This search varies the biaxial strain in its plane for Mo3Se2S4 (single layer). The target is a mean nearest-neighbour distance of 2.440 Å, give or take 0.001 Å. The calculations use SevenNet-0 in SevenNet 0.13.0. The settings available for runs are -1, -0.5, 0, +0.5 and +1 %, and no others.

The search begins with a run at 0 %, which gives 2.444 Å.

The current value is too high. The next setting follows from physics, because stretching a crystal usually moves its atoms apart. We choose −0.5 %. It yields 2.440 Å.

This falls within the tolerance of the target value, 2.440 Å. The search ends after two runs.